Here we have 12 films with (11-20) faces, and we want the one whose ionisation energy is 5.795 eV, give or take 0.100 eV. The ionisation energy of each candidate gets calculated with vdW-DF in SIESTA, one after the other. Before any of these calculations, the crystal structures had been relaxed with PBEsol, which is another method. Here is the band gap for every candidate, taken from earlier calculations:

\begin{tabular}{lrrr}
\hline
candidate & crystal structure & film & band gap (eV) \\
\hline
InGaZnO4(11-20) & R3m & 6.6 Å & 1.755 \\
AlGaO3(11-20) & R3c & 4.9 Å & 2.074 \\
B2PN(11-20) & R3m & 7.2 Å & 0.398 \\
MgZn3O4(11-20) & P3m1 & 8.1 Å & 2.052 \\
AlInO3(11-20) & R3c & 7.7 Å & 1.872 \\
AlGaAsP(11-20) & – & 8 Å, As at the surface & 1.224 \\
K4PdPt(11-20) & R-3m & 5.4 Å & 1.034 \\
AlGaPN(11-20) & – & 8 Å, N at the surface & 0.218 \\
MgAlGaO4(11-20) & R3m & 7.9 Å & 2.583 \\
Na3LiS4(11-20) & P-6m2 & 8.6 Å & 1.426 \\
ZnGeO3(11-20) & R-3 & 7.5 Å & 2.136 \\
NaInSe2(11-20) & R-3m & 7.9 Å & 1.934 \\
\hline
\end{tabular}

Earlier results for films with (11-20) faces show that those with a larger band gap mostly have a higher ionisation energy, so we use that to choose. Our first calculation is for B2PN(11-20), which comes to 5.176 eV. Below the target. Next is K4PdPt(11-20), whose band gap is larger at 1.034 eV, giving 2.170 eV. That didn't go as expected. With K4PdPt(11-20) we landed further from the target, so clearly the band gap isn't all that matters. To raise the value, the next candidate is MgAlGaO4(11-20), with a larger band gap, namely 2.583 eV. Its result is 5.848 eV. This is the crystal that meets 5.795 eV, and we stop.